I am looking for the biaxial strain in the (001) plane at which the in-plane stress of Li5PS4Cl2 (Amm2) comes to -0.70 GPa (within 0.07 GPa), using PBE in CP2K. I can only run calculations at the following settings: -1, -0.5, +0.5 and +1 %.

At +1 % I get 0.63 GPa. The value so far was too high. Since more stretching needs more tensile stress, I moved to -0.5 %, on the side this points to, and obtained -0.34 GPa. The linear estimate from the last two runs is about -1.06 %. At -1 %, the nearest setting I can use, the result is -0.67 GPa. Since this is within the tolerance, no further runs were needed.